## Share of Al replaced by In that gives Al2AsP (Cm) the wanted formation energy

Calculations with PET-OMAD-S in UPET are used to find a suitable share of Al replaced by In for Al2AsP (Cm). The target is a formation energy of -0.5026 eV/atom. The tolerance is 0.0100 eV/atom. The available settings are limited to 0, 16.7, 50, 83.3 and 100 %.

The starting setting is 83.3 %. The calculated value there is -0.2442 eV/atom.

Since the value is too high, the setting has to change. Which way to change it is unknown after one run. The run at 50 % gives -0.3465 eV/atom.

The last step went in the right direction but not far enough. The next run goes further, to 16.7 %. It gives -0.4416 eV/atom.

The value approached the target but did not reach it. The setting is moved further, to 0 %. There the value is -0.4976 eV/atom.

This meets the tolerance. The workflow ends the search.